We calculate the net spin moment per atom of 12 crystals of space group Cmmm one after another, with r2SCAN in VASP, until one lands within 0.070 μB of 1.031 μB. A prior relaxation with PBEsol supplies the structures used here. Earlier calculations give the density of states near the Fermi level of each candidate:

| candidate | DOS within 0.2 eV of the Fermi level (states/eV per atom) |
|---|---|
| VSeO | 0.308 |
| VGaSe4 | 0.561 |
| CoNi3 | 0.980 |
| CoCu | 0.637 |
| HfVSe4 | 0.428 |
| NbCrS4 | 0.344 |
| BaCo3O4 | 0.595 |
| Fe2CoPt | 0.852 |
| MnFe7 | 0.667 |
| MnPd7 | 0.938 |
| MnPt7 | 1.010 |
| MnNi7 | 0.816 |

The choice follows a trend seen in earlier results for crystals of space group Cmmm. Those with a higher density of states near the Fermi level mostly have a larger net spin moment per atom. The first candidate is BaCo3O4, with a net spin moment per atom of 0.567 μB. Since the value is too low, we choose MnNi7, whose density of states near the Fermi level is higher at 0.816 states/eV per atom. Its result is 1.035 μB. That is within the tolerance, so this crystal is the one sought. The search stops here.